This entry follows a search through 9 crystals of space group Pmm2 that contain nitrogen for a Young's modulus of 82.06 GPa, within 20.00 GPa. Each candidate is calculated in turn with PET-OMAD-S, using UPET 0.3.1. Here is the formation energy for each candidate, taken from earlier calculations.

| candidate | formation energy (eV/atom) |
|---|---|
| ZrTiTa2N4 | −1.6215 |
| AlIn3Sb3N | 0.1163 |
| Ta5NbN6 | −1.3573 |
| AlIn3Sb2N2 | 0.0503 |
| Al2In2SbAs2N | −0.1468 |
| TaNbW2C2N2 | −0.7495 |
| TiRuMo2CN | −0.3868 |
| Ta3VW2N6 | −1.0492 |
| AlGa3Sb2N2 | −0.0636 |

In earlier results for crystals of space group Pmm2 that contain nitrogen, the ones with a higher formation energy have mostly had a lower Young's modulus. We use this to pick the next candidate. A first calculation for TiRuMo2CN gives a Young's modulus of 305.20 GPa. The result is above the target, so the next candidate should have a higher formation energy. AlIn3Sb3N, with 0.1163 eV/atom, comes out at 55.07 GPa. Drawing a straight line through the last two points, the target should sit near a formation energy of 0.0620 eV/atom. AlIn3Sb2N2 is nearest among those left, with 0.0503 eV/atom, and comes out at 29.78 GPa. The rule of thumb fails for AlIn3Sb2N2, whose result is further from the target. So the formation energy alone isn't enough, and the search continues. Since that is too low, we pick Al2In2SbAs2N, whose formation energy is lower at −0.1468 eV/atom. Its result is 81.27 GPa. This is the crystal the search was after, found after four runs.